13 crystals that contain nickel are candidates. Target density: 11.8 g/cm³, within 0.1 g/cm³. Each is calculated in turn with PET-OMat-S in UPET.

Candidates and their known mean atomic mass:

| candidate | structure | mean atomic mass (u) |
|---|---|---|
| In3Co2Ni | P-3m1 | 86.84 |
| NiCuAuSn | Pmn2_1 | 109.48 |
| Ni20Sn3B6 | Fm-3m | 54.99 |
| Cr3Fe3Ni2C2 | P-4m2 | 46.49 |
| Ni5Pt3Si8 | Cm | 68.96 |
| Al2NiCu2Ag3 | Amm2 | 70.42 |
| Al4Ni3Pt | R3 | 59.89 |
| AlNi2Ge | P4/mmm | 54.25 |
| Co5Ni2Cu | P3m1 | 59.45 |
| FeCo2Ni | P2/m | 58.10 |
| Al5NiCu4 | C2/m | 44.78 |
| Co6NiRu | Pm | 64.17 |
| Ni4BiAs3P4 | P1 | 66.03 |

In earlier results for crystals that contain nickel, the density is mostly higher when the mean atomic mass is higher. This is used to pick candidates.

The first candidate, Al4Ni3Pt, gives 7.6 g/cm³.

That is too low, so the next candidate has a higher mean atomic mass: NiCuAuSn, with 109.48 u. It gives 11.8 g/cm³.

This crystal meets the target of 11.8 g/cm³ within tolerance. Search ends.